This entry looks for the share of Al replaced by In at which AlN (rock salt) has a density of 8.695 g/cm³, within 0.200 g/cm³. The runs use PBEsol in GPAW. Calculations can be run at 0, 25, 50, 75 and 100 % and at no other settings.

At 75 %, the first result is 7.619 g/cm³.
This falls short of the target. To learn which way the value moves, the next run is at 25 %. The result is 5.429 g/cm³.
A linear estimate from the last two runs puts the target near 100 %. The run is made at 100 %, the closest available setting. The result is 8.561 g/cm³.
The search ends here, after three runs. The result is within the tolerance.

Runs, in the order performed:

```
share replaced (%)  density (g/cm³)
75                            7.619
25                            5.429
100                           8.561
```